For GaSb (zinc blende), the longitudinal speed of sound should come to 4.264 km/s, within 0.010 km/s, and the task is to find the pressure that does this. Calculations are made with PBEsol in Quantum ESPRESSO. For reference, the settings that can be run are 0, 1, 2, 3 and 4 GPa. Values in between cannot be computed directly.

The run at 0 GPa comes out at 4.090 km/s.

The value from the first run, taken at an end of the range, was too low. The settings left to try all lie on the same side of it. Of these, 1 GPa is next, with a result of 4.177 km/s.

From the last two runs, a linear estimate gives 2.0 GPa. The closest setting available is 2 GPa, and it gives 4.261 km/s.

With 4.261 km/s at 2 GPa, the target of 4.264 km/s is met. The search used three runs.